### Screening of crystals that contain germanium for a given effective electron mass

Among 11 crystals that contain germanium, one with an effective electron mass of 0.500 mₑ (tolerance 0.020 mₑ) is sought. Candidates are calculated one by one using PBEsol in GPAW. For each candidate, the band gap from earlier calculations is as follows.

| candidate | structure | band gap (eV) |
|---|---|---|
| Si3GeO8 | R-3 | 2.8 |
| GeSnS4 | I-4 | 2.0 |
| GeSnTeS3 | P1 | 1.2 |
| MgZn2CdGe2O8 | Imm2 | 1.2 |
| GeSeS | P1 | 1.7 |
| ScGe3H3O6 | R3m | 1.8 |
| NbInGe2O8 | I-4m2 | 3.1 |
| Rb3LiGe4 | Pnma | 1.0 |
| HfSiGe4N8 | C2/m | 1.0 |
| Y2GeO5 | C2/c | 4.2 |
| SiGe3Sn2N8 | C2 | 1.3 |

For crystals that contain germanium, earlier results link a larger band gap to a mostly larger effective electron mass. The next candidate is chosen on that basis.

First candidate: HfSiGe4N8. Calculated effective electron mass: 0.219 mₑ. Too low. Moving to a larger band gap, GeSnS4 (2.0 eV) is calculated and yields 0.327 mₑ. The value falls short of the target. Next is NbInGe2O8, which has a larger band gap (3.1 eV). Result: 1.235 mₑ. Since the result is above target, Si3GeO8 is chosen for its smaller band gap of 2.8 eV. It gives 0.383 mₑ. Search closed without a match. From the results so far and the rule guiding the search, the wanted crystal should have a band gap between 2.8 eV and 3.1 eV, yet none of the untried candidates falls in that range. The closest result was that of Si3GeO8, at 0.383 mₑ.